For Ti2CN (R-3m), the biaxial strain in the (0001) plane giving a density of 5.27 g/cm³ within 0.01 g/cm³ is sought through LDA calculations in VASP. Within this study, simulations are restricted to 0, +0.75, +1.5 and +2.25 %.

The first run, at 0 %, gives 5.38 g/cm³. Physical reasoning sets the next step: stretching a crystal usually lowers its density. As the value is too high, the search continues at +0.75 % and obtains 5.32 g/cm³. The linear estimate from the last two runs is about +1.38 %. At +1.5 %, nearest to it, the result is 5.27 g/cm³. The result agrees with the target of 5.27 g/cm³ within the tolerance, and the search is complete.

The table below collects every run reported here, ordered as carried out.

| strain (%) | density (g/cm³) |
|---|---|
| 0 | 5.38 |
| 0.75 | 5.32 |
| 1.5 | 5.27 |